Target mean nearest-neighbour distance of Zn5Te4S (R3m): search over biaxial strain in the (0001) plane

Runs with Stillinger-Weber in LAMMPS 22 Jul 2025 determine at which biaxial strain in the (0001) plane the mean nearest-neighbour distance of Zn5Te4S (R3m) comes to 2.538 Å, within 0.002 Å. Calculations can be run at -1.2, 0, +1.2 and +2.4 % only.

A first run at 0 % yields 2.548 Å.

The value so far is too high. Since stretching a crystal usually moves its atoms apart, the next run uses −1.2 %, which gives 2.537 Å.

That is close enough to the target, so the search stops here.

Exactly 2.538 Å lies at about −1.09 %, by interpolation between runs.